For WSiGe (I4mm), at which biaxial strain in the (001) plane does the in-plane stress come to −9.6 GPa within 0.9 GPa? This is settled by PBE calculations in GPAW 26.7.0. For reference, the available settings are -2, -1, +1 and +2 %, and no others.

We begin at −1 %, which gives −4.7 GPa. Because more stretching needs more tensile stress, and the current value is too high, −2 % is the setting to try next. It gives −9.6 GPa. With −9.6 GPa at −2 %, the target of −9.6 GPa is met, and the search ends after two runs.